Using PBE in VASP, we searched among 12 films with (001) faces that contain oxygen for one whose electron affinity is 2.003 eV, allowing a deviation of 0.100 eV, and calculated the candidates one by one. The geometries entering these calculations come from an earlier relaxation with PBEsol.

Previous calculations provide the band gap for all candidates, which are summarised in the table that follows.

```
candidate     crystal structure                    film  band gap (eV)
La2O3(001)                P-3m1                  18.1 Å            4.0
Al4GeO8(001)               C2/m                  15.1 Å            2.1
HfTiO4(001)                P2/c                   7.6 Å            2.3
Ge2SnO6(001)               C2/c                   5.3 Å            1.3
TiSiO4(001)                P2_1                   4.8 Å            0.9
SiO2(001)                rutile                   4.0 Å            2.0
Sc2SnO5(001)                  –  10 Å, O at the surface            3.3
SnO2(001)              P4_2/mnm                   8.0 Å            0.6
Mg2ZnO3(001)             I4/mmm                  19.0 Å            2.2
Bi2O3(001)                 Pccn                   5.6 Å            1.6
MgTi2O5(001)               Cmcm                  15.0 Å            2.2
HfO2(001)                rutile                   8.0 Å            3.2
```

Earlier results for films with (001) faces that contain oxygen show that those with a larger band gap mostly have a smaller electron affinity, and this was used to guide the choice of candidates. The search opened with Ge2SnO6(001), which gave 5.567 eV. This is too high, so we turned next to a crystal with a larger band gap, namely Sc2SnO5(001), whose band gap is 3.3 eV. It gave 2.044 eV. This brought the search to an end after two runs: Sc2SnO5(001) gives 2.044 eV, as close to 2.003 eV as required.